The question is at which biaxial strain in the (001) plane the density of HfTa2Nb2N5 (I4mm) reaches 11.738 g/cm³, within 0.020 g/cm³. Calculations with SevenNet-0 in SevenNet answer it. Runs are available only at -0.75, 0, +0.75 and +1.5 %.

At +1.5 %, the first run gives 11.693 g/cm³. The last result was too low. The next setting was chosen on the side indicated by a known effect. That effect is that stretching a crystal usually lowers its density. With +0.75 %, the value is 11.779 g/cm³. No setting meets the target of 11.738 g/cm³. The two neighbouring settings +0.75 % and +1.5 % give results on either side of it. Both miss the tolerance. The best available setting is +0.75 %, which gives 11.779 g/cm³. Linear interpolation puts the target near +1.11 %.